Defect formation energy across point defects in crystals that contain zirconium: progress toward a match

Our aim was to identify, among 11 point defects in crystals that contain zirconium, a crystal with a defect formation energy of 3.0 eV to within 0.3 eV. Each candidate's defect formation energy was calculated in turn with PBE in Quantum ESPRESSO 7.5.

Previous calculations provide the maximum shift of a host atom for all candidates, which are summarised in the table that follows.

| candidate | crystal structure | defect | max. shift of a host atom (Å) |
|---|---|---|---|
| ZrO2 | I4_1/amd | Zr vacancy, cell of 29 atoms | 0.249 |
| ZrHfGe2O8 | I-4 | Ge vacancy (site 1 of 2), cell of 23 atoms | 0.198 |
| BaZrO3 | Cmmm | Ba-on-Zr antisite, +0.8% biaxial strain in the (110) plane, cell of 30 atoms | 1.425 |
| Zr2SiGeO8 | I-4 | Si-on-Zr antisite (site 1 of 2), cell of 24 atoms | 0.382 |
| ZrAs | P6_3/mmc | As vacancy (site 2 of 2), cell of 31 atoms | 0.097 |
| ZrHfPb2O6 | R3m | O vacancy (3-fold site), cell of 29 atoms | 0.442 |
| Li2ZrMoO6 | R3 | Mo-on-Zr antisite, cell of 40 atoms | 0.154 |
| ZrHf2TiO8 | Pm | O vacancy (next to 2 Hf and 1 Zr), cell of 23 atoms | 0.092 |
| ZrOs2 | P6_3/mmc | Os vacancy (6-fold site), cell of 35 atoms | 0.049 |
| Zr4Hf3Sn | Pmm2 | Hf-on-Zr antisite (next to 5 Hf, 1 Sn and 6 Zr), cell of 32 atoms | 0.022 |
| Zr4CN3 | R-3m | C vacancy, cell of 31 atoms | 0.076 |

Earlier results for point defects in crystals that contain zirconium show that those with a larger maximum shift of a host atom mostly also have a higher defect formation energy, and this was used to guide the choice of candidates.

Our starting point was the Zr vacancy in ZrO2, for which the calculation gave 7.0 eV.

That was higher than wanted, so the search continued with the Hf-on-Zr antisite in Zr4Hf3Sn, which has a smaller maximum shift of a host atom at 0.022 Å. Its result was 0.0 eV.

The last two results, joined by a straight line, suggest a maximum shift of a host atom of about 0.119 Å. The nearest remaining candidate is the As vacancy in ZrAs (0.097 Å), for which we found 3.7 eV.

The result was too high. We therefore chose a candidate with a smaller maximum shift of a host atom, the Os vacancy in ZrOs2 with 0.049 Å, and obtained 2.9 eV.

The search therefore stopped with this crystal as the one being looked for.